This search looks for the biaxial strain in the (010) plane that gives MgSiN2 (Pna2_1) a minimum direct gap of 3.95 eV, within 0.03 eV. Each run is a calculation with PBE in CP2K 2026.2. The calculations could be run only at -1.2, 0, +1.2 and +2.4 %.

We start at 0 %. The result is 4.29 eV. The result lies above the target. A second run, at +1.2 %, is needed to find the direction. It yields 4.13 eV. By a linear estimate, the target lies near +2.5 %. The next run uses the closest setting, +2.4 %. It returns 3.94 eV. It lies within the tolerance of the target. No further run is needed.